**Looking for the right shear modulus among crystals of space group I-4m2 that contain arsenic**

Out of 10 crystals of space group I-4m2 that contain arsenic, which one has a shear modulus of 24.0 GPa, within 0.5 GPa? We calculate shear modulus one candidate at a time with PET-OMAD-S in UPET 0.3.1.

The table below collects the formation energy of the candidates, as found in earlier calculations.

| candidate | formation energy (eV/atom) |
|---|---|
| AlIn2AsN2 | −0.294 |
| Al2InAs2P | −0.375 |
| Al5AsP4 | −0.538 |
| AlGa2As2N | −0.207 |
| Ga3Sb2As | −0.168 |
| Al2InAsP2 | −0.393 |
| Al5As2P3 | −0.509 |
| Al3AsP2 | −0.519 |
| In7SbAs6 | −0.173 |
| Al3SbAs2 | −0.304 |

Here's a helpful pattern: among crystals of space group I-4m2 that contain arsenic, the formation energy and the shear modulus tend to move in opposite directions. A higher formation energy mostly means a lower shear modulus.

The first candidate is Al2InAs2P, which gives 31.6 GPa. The value being too high, the search turns to In7SbAs6, which has a higher formation energy (−0.173 eV/atom). Its calculated value is 23.7 GPa. This one meets the target of 24.0 GPa within the tolerance, which makes it the crystal we were after.